The aim is to find which of 11 point defects in crystals that contain zirconium has a substitution energy of 2.301 eV, within 0.100 eV. The substitution energy is calculated for one candidate at a time with SevenNet-0+D3(BJ) in SevenNet.

The table below lists the distance to the site's neighbours of each candidate as obtained in earlier calculations.

| candidate | crystal structure | defect | mean distance to neighbours (Å) |
|---|---|---|---|
| ZrHf2Se3S3 | P3m1 | As-doped, cell of 36 atoms | 2.700 |
| ZrZnO3 | R3c | Al-doped, cell of 40 atoms | 1.886 |
| ZrHf3Se5S3 | Cm | Cl-doped, cell of 24 atoms | 2.622 |
| ZrHf2Se4S2 | Cm | Cl-doped, cell of 27 atoms | 2.653 |
| ZrSnSe4 | P-3m1 | Bi-doped, cell of 24 atoms | 2.855 |
| ZrSe2 | CdI2 type | P-doped, +0.75% biaxial strain in the (0001) plane, cell of 27 atoms | 2.582 |
| ZrSiTe | P4/nmm | Se-doped, cell of 48 atoms | 2.748 |
| ZrTi2Pb3O9 | Pmm2 | Sb-doped, cell of 30 atoms | 2.569 |
| ZrHf3Te3Se5 | Pm | Cl-doped, cell of 24 atoms | 2.676 |
| ZrHfS4 | C2/m | Bi-doped, cell of 36 atoms | 2.735 |
| ZrSnS4 | P3m1 | Al-doped, cell of 24 atoms | 2.461 |

For point defects in crystals that contain zirconium, a larger distance to the site's neighbours has in earlier results usually been accompanied by a higher substitution energy. The next candidate was selected accordingly.

For the first candidate, Al-doped ZrZnO3, the substitution energy comes out as -3.128 eV. This result is too low, so a crystal with a larger distance to the site's neighbours is taken next: P-doped ZrSe2, with 2.582 Å. It gives 1.408 eV. A linear estimate based on the two most recent results suggests a distance to the site's neighbours near 2.719 Å. Calculated next is Bi-doped ZrHfS4, the nearest remaining at 2.735 Å, giving 4.276 eV. From the last two results, a linear estimate gives a distance to the site's neighbours of roughly 2.630 Å. The nearest remaining candidate, Cl-doped ZrHf3Se5S3, has 2.622 Å and gives -0.800 eV. By a straight line through the last two points, the target corresponds to a distance to the site's neighbours of about 2.691 Å. As-doped ZrHf2Se3S3, with 2.700 Å, is the closest of the remaining crystals and gives 2.300 eV. The calculation for As-doped ZrHf2Se3S3 gives 2.300 eV, within the tolerance of the target. In total, five runs were made.